Setting the volume per atom of SiGe (wurtzite) through the biaxial strain in the (11-20) plane

The aim is to find the biaxial strain in the (11-20) plane at which SiGe (wurtzite) has a volume per atom of 20.89 Å³, to within 0.07 Å³. Calculations use PBEsol in GPAW. Runs are possible only at -2.4, -1.2, 0, +1.2 and +2.4 %.

At 0 %, the first run gives 21.42 Å³.

So far the value is too high. We know that stretching a crystal usually gives it more volume. The search therefore moves to −2.4 % and obtains 20.69 Å³.

A linear estimate from the last two runs puts the target near −1.7 %. We run at −1.2 %, the closest setting, and get 21.04 Å³.

The target of 20.89 Å³ lies between the results for −2.4 % and −1.2 %, which are neighbouring settings. Neither result is within the tolerance. The closest is −1.2 %, with 21.04 Å³. A straight line between the two results reaches the target at about −1.7 %.